The aim is to find the biaxial strain in the (001) plane at which the volume per atom of ZrHfN2 (P4/mmm) reaches 12.06 Å³, within 0.03 Å³. This is determined by calculations with MS2 in VASP. The setting can take only the values 0, +1, +2 and +3 %, and no others are available for calculation.

The initial run is made at 0 % and gives 11.66 Å³. At this stage the result was too low. It is known that stretching a crystal usually gives it more volume. Accordingly, the search moved to +2 %, where the calculated value was 12.04 Å³. As this is within the tolerance of the target value, no further runs were made. The search required two runs.